This section looks at the minimum direct gap of CaS (rock salt). We look for the thickness of a film with (001) faces where it equals 2.50 eV, within 0.01 eV. All runs use PBE in PySCF. The crystal structures were relaxed with PBEsol before these calculations. Only the following settings are possible for the runs: 5.6, 8.5, 11.3 and 14.1 Å.

The first result, at 5.6 Å, is 2.75 eV. The search started at one end of the range, and the result was too high. That leaves only the settings on one side. I chose 8.5 Å for the next run. The result was 2.55 eV.

We moved in the right direction but did not reach the target. So we continue to 11.3 Å. The result is 2.50 eV. This result is within the tolerance. The search took three runs in total.

Every run from the steps above appears in the table below, with the first run at the top.

```
thickness (Å)	minimum direct gap (eV)
5.6	2.75
8.5	2.55
11.3	2.50
```